Which of 13 crystals of space group R3m has a density of states near the Fermi level of 0.13 states/eV per atom, within 0.02 states/eV per atom? The density of states near the Fermi level is calculated for one candidate at a time with r2SCAN in VASP. Earlier calculations provide the volume per atom of every candidate. The table shows them.

```
candidate,volume per atom (Å³)
TiNbSiC,13.59
HfVCN,10.40
CdSnAsP,27.18
ZnGeAs2,22.78
VWCN,9.81
SiPb3,35.89
Cu3Ag3Sn2,16.54
Zn2GaCuSe4,22.70
Si2Sn2C,21.58
TiTaW5Mo,16.10
GaAgSn,21.26
Al3In2As3N2,19.54
Hf4TiC2N3,11.52
```

Earlier results on crystals of space group R3m give a trend. Where the volume per atom is larger, the density of states near the Fermi level is mostly lower. The choice of candidate follows it.

The first calculation, for HfVCN, gives 0.44 states/eV per atom. Since this exceeds the target, the search moves to a larger volume per atom. ZnGeAs2 has 22.78 Å³ and gives 0.13 states/eV per atom. This is the crystal that was sought. The search ends.